Search among crystals of space group Cmmm for a target transverse speed of sound

Among 11 crystals of space group Cmmm, a crystal is sought whose transverse speed of sound is 4.244 km/s, within 0.060 km/s. Each candidate is calculated in turn with rigid-ion Morse, using LAMMPS. Values of mean nearest-neighbour distance from prior calculations are available for all candidates:

| candidate | mean nearest-neighbour distance (Å) |
|---|---|
| TiSiO4 | 1.8408 |
| Ba2SrSn3O9 | 2.2186 |
| SrCaZr2O6 | 2.1854 |
| SnSiO4 | 1.8422 |
| Mg3ZnO4 | 2.1057 |
| Sr3Zr2SnO9 | 2.2208 |
| ZrTi3O8 | 1.9681 |
| BaSr2Zr3O9 | 2.2511 |
| Sr3ZrTi2O9 | 2.1223 |
| Ba3Zr2SnO9 | 2.2488 |
| TiSiGe2O8 | 1.8725 |

Within crystals of space group Cmmm, earlier data show that crystals with a larger mean nearest-neighbour distance mostly have a lower transverse speed of sound. This is used to direct the search.

First, ZrTi3O8 is calculated, giving 5.340 km/s. As the value is above the target, BaSr2Zr3O9 is tried next, having a larger mean nearest-neighbour distance (2.2511 Å). It yields 4.266 km/s. This crystal fulfils the requirement. No further candidates are examined.